How the biaxial strain in the (0001) plane sets the effective hole mass of W4Se3S5 (P3m1)

Our aim is an effective hole mass of 0.890 mₑ for W4Se3S5 (P3m1), within 0.020 mₑ, by choosing the biaxial strain in the (0001) plane. We find the right setting through LDA calculations done with SIESTA. Before these calculations, the structures were relaxed with a different method, PBE+D3(BJ). The settings open to us are limited to -3, -2, -1 and 0 %, so only these can be considered.

Our starting point is 0 %. There the result is 0.799 mₑ.

Since the first run sat at an extreme setting and gave too low a value, only one direction is left to search. The next run used -1 %. It gave 0.889 mₑ. That lies close enough to the target of 0.890 mₑ, and the search is complete after two runs.